**Pressure and the change in volume per atom of AlIn4Sb5 (Imm2)**

At which pressure does the change in volume per atom of AlIn4Sb5 (Imm2) reach -1.0 %, within 0.1 %? This is answered by calculations with PBEsol+D3(BJ) in SIESTA. The setting can take only the values 0.5, 1, 1.5 and 2 GPa, and each run uses one of these.

We begin at 2 GPa, which yields -3.6 %. Since the first run sat at the end of the available range and fell short of the target, the remaining candidates all lie on one side. 1 GPa is taken next and yields -1.9 %. From a linear estimate based on the last two runs, the target should be reached at roughly 0.47 GPa. The nearest available setting is 0.5 GPa, so the next run is made there. It gives -1.0 %. Since this value is within the tolerance, no further run is needed. In total, the search took three runs.

The table that follows summarizes every run above, ordered as performed.

| pressure (GPa) | change in volume (%) |
|---|---|
| 2 | -3.6 |
| 1 | -1.9 |
| 0.5 | -1.0 |